This brief looks for the biaxial strain in the (001) plane at which Ti3SiO8 (C2/m) has a minimum direct gap of 1.87 eV, to within 0.02 eV. The calculations use r2SCAN and are run with Quantum ESPRESSO 7.5. The crystal structures had been relaxed with PBEsol before these calculations. For reference, the available settings are -2, -1, 0, +1 and +2 %, and no others.

We begin at 0 %, which gives 1.99 eV. This is too high. One run does not show which way to go, so a second run is made at +2 %. It gives 1.86 eV. This falls within the tolerance, so the search is complete. Between the runs made, 1.87 eV is reached at about +1.85 %, according to an interpolation.